We screen 10 crystals of space group Pmm2 that contain germanium for a density of 7.497 g/cm³, within 0.200 g/cm³, calculating one candidate after another with PET-OMat-S in UPET 0.3.1.

Known values of the mean atomic mass for the candidates:

```json
[
  {"candidate": "Ti2TaNbSi2Ge2", "mean atomic mass (u)": 71.4},
  {"candidate": "Si3Ge4Sn", "mean atomic mass (u)": 61.7},
  {"candidate": "Hf2TaGeO8", "mean atomic mass (u)": 61.5},
  {"candidate": "SnGeSiC", "mean atomic mass (u)": 57.9},
  {"candidate": "Ti2PdPtSiGe", "mean atomic mass (u)": 83.0},
  {"candidate": "ZrHf3Si2Ge2", "mean atomic mass (u)": 103.5},
  {"candidate": "Ti2Ta2Si3Ge", "mean atomic mass (u)": 76.8},
  {"candidate": "HfVSiGe", "mean atomic mass (u)": 82.5},
  {"candidate": "ZrVSiGe", "mean atomic mass (u)": 60.7},
  {"candidate": "Si4GeC3", "mean atomic mass (u)": 27.6}
]
```

Earlier results for crystals of space group Pmm2 that contain germanium show that those with a higher mean atomic mass mostly have a higher density, which guides the choice.

1. The first candidate is Si4GeC3, with a density of 3.651 g/cm³.
2. This is too low, so a crystal with a higher mean atomic mass is next: Si3Ge4Sn, at 61.7 u. It gives 4.327 g/cm³.
3. Too low, so we move to a higher mean atomic mass: Ti2PdPtSiGe, with 83.0 u, gives 7.937 g/cm³.
4. A linear estimate from the last two results gives a mean atomic mass of about 80.4 u. The closest remaining candidate, HfVSiGe at 82.5 u, yields 8.468 g/cm³.
5. The result for HfVSiGe runs against the rule of thumb and away from the target, showing that more than the mean atomic mass counts. The search goes on. To lower the result, Ti2TaNbSi2Ge2 is chosen for its lower mean atomic mass of 71.4 u. It gives 7.405 g/cm³.

This lies within tolerance, so this crystal is the one sought.